# Selecting one of the crystals that contain hafnium by its band gap

Which of 11 crystals that contain hafnium has a band gap of 3.189 eV, within 0.100 eV? Candidates are calculated one at a time with PW91 in GPAW 26.7.0. All crystal structures had previously been relaxed using PBEsol.

For all candidates, the mean atomic mass is known in advance, as listed below.

```
candidate	structure	mean atomic mass (u)
Hf3Co4Ni2Si6	F222	70.5
HfFeGe	P-62m	102.3
HfMoCN	P3m1	75.1
HfTiSi2O8	I-4m2	34.2
SrHfTa2O8	Cm	63.0
HfSi2SnO8	I-4m2	40.1
ZrHf3O8	P-42m	62.9
Hf3TiO8	C222	59.3
HfTiSiGe	Pm	81.8
HfTi	C2	113.2
HfGe2SnO8	I-4	47.5
```

We rely on a trend found in earlier results for crystals that contain hafnium. A higher mean atomic mass there mostly comes with a smaller band gap. This trend informs which candidate to try.

The search starts with HfTi, which gives 0.000 eV. Since the value is too low, SrHfTa2O8 is taken next for its lower mean atomic mass of 63.0 u. The result is 3.257 eV. At 3.257 eV, SrHfTa2O8 meets the target of 3.189 eV, after two runs.